Which of 10 crystals with the rock-salt structure has a Fermi velocity of 8.37 ×10⁵ m/s, within 0.30 ×10⁵ m/s? The Fermi velocity is calculated with PBE in ABINIT for one candidate at a time. Geometry relaxation was done separately, with PBEsol.

For each candidate the mean atomic mass is known in advance:

```
candidate  mean atomic mass (u)
CrN                        33.0
HfN                        96.2
TiN                        30.9
FeSi                       42.0
CdSe                       95.7
NbC                        52.5
ZrN                        52.6
NbN                        53.5
LiC                         9.5
PtSi                      111.6
```

For crystals with the rock-salt structure, earlier results indicate that mean atomic masses and Fermi velocities mostly rise together. Candidates are chosen accordingly.

1. TiN is calculated first: 7.22 ×10⁵ m/s.
2. The value is too low. FeSi, with a higher mean atomic mass of 42.0 u, comes next and gives 2.56 ×10⁵ m/s.
3. FeSi moves the value away from the target. The rule of thumb fails here, and mean atomic mass is not the only factor. The search continues. Since the value is too low, HfN follows, its mean atomic mass being higher at 96.2 u. It yields 11.00 ×10⁵ m/s.
4. Above target. NbN, whose mean atomic mass is lower at 53.5 u, gives 8.55 ×10⁵ m/s.

This crystal satisfies the search for 8.37 ×10⁵ m/s. Total: four runs.